For LaInAg2 (Heusler), which share of In replaced by Mg gives a density of states near the Fermi level of 0.590 states/eV per atom, to within 0.010 states/eV per atom? Calculations with r2SCAN, run in VASP, will tell us. Calculations are possible at 0, 25, 50, 75 and 100 %, but not at any setting in between.

The first calculation is made at 75 % and gives 0.657 states/eV per atom. This is too high. With only one run it is not clear which way to go, so a second run is made at 100 %. It gives 0.706 states/eV per atom. A straight line through the last two runs reaches the target at about 41 %. The nearest available setting is 50 %, which gives 0.584 states/eV per atom. This result is close enough to the target, so no further runs are needed.

For reference, all of the runs are collected in the following table in the order they were made.

| share replaced (%) | DOS within 0.4 eV of the Fermi level (states/eV per atom) |
|---|---|
| 75 | 0.657 |
| 100 | 0.706 |
| 50 | 0.584 |